My aim was to find the biaxial strain in the (010) plane for which the maximum zone-centre phonon frequency without LO shift of Si3Ge (Pmn2_1) comes to 457.6 cm⁻¹ with an accuracy of 2.0 cm⁻¹. I did this with SevenNet-l3i5 in SevenNet. Runs were possible only at -1.5, 0, +1.5 and +3 %, so I had to choose from these values.

I began with a run at 0 %, which gave 444.1 cm⁻¹. With the value too low and only one point so far, I needed a second run to see the trend. At +1.5 % I got 431.3 cm⁻¹. From a linear estimate based on the last two runs, the target should be at about -1.6 %. I ran the closest available setting, -1.5 %, and got 456.9 cm⁻¹. That is close enough to the target of 457.6 cm⁻¹, and the search ended after three runs.

All of the runs from this section are summarised below in the order they were made.

```
strain (%)  max. phonon at Γ, no LO shift (cm⁻¹)
0                                          444.1
1.5                                        431.3
-1.5                                       456.9
```